For a set of 13 crystals of space group P4/mmm, the task is to find one with a shear modulus of 45.55 GPa, within 3.00 GPa. Candidates are calculated one by one with SevenNet-l3i5 in SevenNet 0.13.0.

The mean nearest-neighbour distance of each candidate is known from earlier calculations and is listed in the table below.

| candidate | mean nearest-neighbour distance (Å) |
|---|---|
| Ca6SiGeO2 | 2.555 |
| NaEuCd2 | 3.378 |
| TaCo2Cu | 2.551 |
| NiRuSi2 | 2.486 |
| BaSrPb2O6 | 2.332 |
| NaLaTi2O6 | 2.100 |
| Ta2Al8NiCu | 2.603 |
| Mn2ZnCdO4 | 2.268 |
| Ba2HfGeO6 | 2.167 |
| TiVN2 | 2.094 |
| LaScIn6 | 3.218 |
| Ba2HfCrO6 | 2.178 |
| Sr2NbSbO6 | 2.228 |

Earlier results for crystals of space group P4/mmm show that those with a larger mean nearest-neighbour distance mostly have a lower shear modulus. This was used to guide the choice of the next candidate.

We start with TaCo2Cu, which gives a shear modulus of 68.14 GPa. Too high, so a crystal with a larger mean nearest-neighbour distance is tried: Ta2Al8NiCu, at 2.603 Å, which gives 47.04 GPa. This crystal meets the target within the tolerance, which ended the search after two runs.